The target is a work function of 4.3 eV, within 0.1 eV. There are 8 films with (110) faces that contain silicon to choose from. Each is calculated in turn with PBE in VASP.

Earlier calculations report the mean nearest-neighbour distance for all candidates. The values are collected in the following table.

| candidate | crystal structure | film | mean nearest-neighbour distance (Å) |
|---|---|---|---|
| NiIrSi2(110) | Pmc2_1 | 8.7 Å | 2.32 |
| CaLi2Si(110) | P4/mmm | 5.0 Å | 2.70 |
| NiMoSi(110) | half-Heusler | 4.0 Å | 2.35 |
| VFeCoSi(110) | F-43m | 4.0 Å | 2.28 |
| MnBeNi4Si2(110) | – | 8 Å, Be at the surface | 2.33 |
| MgNi4HgSi2(110) | – | 8 Å, Mg at the surface | 2.41 |
| Ni2RuSi6(110) | Immm | 6.3 Å | 2.34 |
| HfIrSi2(110) | Pmn2_1 | 9.9 Å | 2.49 |

Among films with (110) faces that contain silicon, a larger mean nearest-neighbour distance mostly goes with a smaller work function. This follows from earlier results and guides the search. First, CaLi2Si(110) is calculated. The result is 3.1 eV. The result is below the target. The next choice is MgNi4HgSi2(110), with a smaller mean nearest-neighbour distance of 2.41 Å. It gives 4.1 eV. The last two results, on a straight line, put the target near 2.35 Å in mean nearest-neighbour distance. The nearest remaining candidate, NiMoSi(110) (2.35 Å), gives 4.6 eV. The search ends without a match. From the results so far and the search rule, the wanted crystal should have a mean nearest-neighbour distance between 2.35 Å and 2.41 Å. No untried candidate lies in that range. The closest result was that of MgNi4HgSi2(110), at 4.1 eV.